For Al5Sb2As3 (C2), the share of As replaced by P is varied until the lattice parameter b reaches 5.9017 Å, within 0.0100 Å. Each value comes from PBE in VASP 6.6.1. Settings available for runs: 0, 33.3, 66.7 and 100 %. Intermediate values are not covered.

We start at 0 % and obtain 5.9306 Å. 66.7 % is tried next and gives 5.8342 Å. It was the only direction left, because the first run used an extreme setting and its value was too high. A straight line through the last two runs reaches the target at about 20 %. The nearest available setting is 33.3 %, which gives 5.8824 Å. The search ends without a match. The target of 5.9017 Å falls between the results of the neighbouring settings 0 % and 33.3 %, and both miss it by more than the tolerance. 33.3 % comes closest, at 5.8824 Å. Linear interpolation puts the target near 20 %.